The question is which of 14 crystals of space group Pm that contain arsenic has a maximum zone-centre phonon frequency without LO shift of 290.49 cm⁻¹, within 10.00 cm⁻¹. The maximum zone-centre phonon frequency without LO shift is calculated with PET-OMat-S in UPET 0.3.1, one candidate at a time. For reference, the table gives the bulk modulus of all candidates. The numbers are from earlier calculations.

```
candidate	bulk modulus (GPa)
Al4SbAs2N	70
Ga4Sb2AsP	53
In4Sb2AsP	44
In2AsP	53
Mn3WAs2P2	125
Ga3As3N8	90
Mn3NiSb3As5	117
GaIn3Sb2AsP	46
Ga2In2SbAs3	49
AlCoAgAs	99
Al8SbAs7	66
GaIn7Sb2As6	45
Ga6Sb3As2P	52
Co3NiSb3As5	108
```

For crystals of space group Pm that contain arsenic, earlier data link bulk modulus and maximum zone-centre phonon frequency without LO shift. A higher bulk modulus mostly comes with a higher maximum zone-centre phonon frequency without LO shift. The search follows this link. The first candidate is Mn3WAs2P2. Its maximum zone-centre phonon frequency without LO shift comes out as 354.68 cm⁻¹. This lies above the target. Next is Co3NiSb3As5, whose bulk modulus is lower, at 108 GPa. Its result is 293.70 cm⁻¹. This crystal meets the target. No further candidates were checked.